Which biaxial strain in the (001) plane brings the volume per atom of NbC (rock salt) to 11.533 Å³, within 0.020 Å³, was established by successive PBE calculations with VASP. Calculations are available only at 0, +0.75, +1.5 and +2.25 %, so the search is confined to these settings.

A first run at +0.75 % produces 11.399 Å³. Because stretching a crystal usually gives it more volume, a result that is too low points to the side of the range where +2.25 % lies, and the run at that setting gave 11.684 Å³. A linear estimate based on the two most recent runs places the target near +1.46 %, so the next calculation is made at +1.5 %, the closest available setting. It yields 11.541 Å³. The target is thus reached at +1.5 %, where the calculation gives 11.541 Å³.